### Finding the share of P replaced by As for a set mean nearest-neighbour distance in GaP (zinc blende)

Here, PET-MAD-S 1.6 calculations in UPET 0.3.1 locate the share of P replaced by As that gives GaP (zinc blende) a mean nearest-neighbour distance of 2.396 Å to within 0.005 Å. Runs are possible at 0, 25, 50, 75 and 100 % only.

The initial setting is 100 %, and the result is 2.457 Å. The first result, from a setting at the end of the range, lies above the target. The remaining settings all lie on one side, and the search picks 75 % from them. This run returns 2.413 Å. The direction is right, the step too small. The next run, at 50 %, gives 2.396 Å. The run at 50 % meets the target of 2.396 Å with 2.396 Å, after three runs in all.